The task is to find the biaxial strain in the (0001) plane at which Fe6SnAs (P-6m2) has a volume per atom of 12.88 Å³, to within 0.02 Å³. Calculations with CHGNet 0.3.0, run in the chgnet package, are used for this. The setting can take only the values -3, -2, -1 and 0 %, and each run uses one of these.

The search starts at 0 %. The result there is 12.99 Å³. Result so far: too high. Physical basis for the next step: stretching a crystal usually gives it more volume. Next setting: −2 %, giving 12.74 Å³. The last two results, joined by a straight line, meet the target at about −0.9 %. At −1 %, the available setting closest to this, the result is 12.87 Å³. This meets the target: at −1 %, the value is 12.87 Å³. The search took three runs.